Strain along [100] under uniaxial stress required for a target mean nearest-neighbour distance in AlGa2SbAs2 (Imm2)

The question considered is which strain along [100] under uniaxial stress brings the mean nearest-neighbour distance of AlGa2SbAs2 (Imm2) to 2.5097 Å, with a tolerance of 0.0004 Å. It is answered by PET-MAD-S 1.6 calculations in UPET 0.3.1. Results exist for the settings 0, +0.75, +1.5 and +2.25 % only. Intermediate settings were not computed.

A first calculation at +2.25 % gives 2.5124 Å. As stretching a crystal usually moves its atoms apart, and the value obtained so far was too high, the search continued with +0.75 %. The result was 2.5089 Å. The target lies between the results at +0.75 % and +2.25 %, so the next run is made at +1.5 %, between them. It gives 2.5110 Å. Between the adjacent settings +0.75 % and +1.5 % the result passes 2.5097 Å, but neither setting gives a value within the tolerance. The best available is +0.75 %, which gives 2.5089 Å. Interpolating linearly between the two suggests that the target would be reached near +1.04 %.